We want to know at which share of N replaced by P the Young's modulus of WN2 (P-6m2) comes to 261 GPa, give or take 10 GPa. The calculations were done with r2SCAN in the unnamed plane-wave code. I should say that runs are possible at 0, 25, 50, 75 and 100 % and at nothing in between.

I started at 100 %, which gave 223 GPa.
Next comes 50 %, with a result of 388 GPa. The reason for this choice is that the first run, at an end of the available settings, gave a value that was too low, which leaves only one side open.
The target lies between the results at 50 % and 100 %, so the next run was at 75 %, in between. It gave 254 GPa.
This result is close enough to 261 GPa, so no further runs are needed. The search took three runs in total.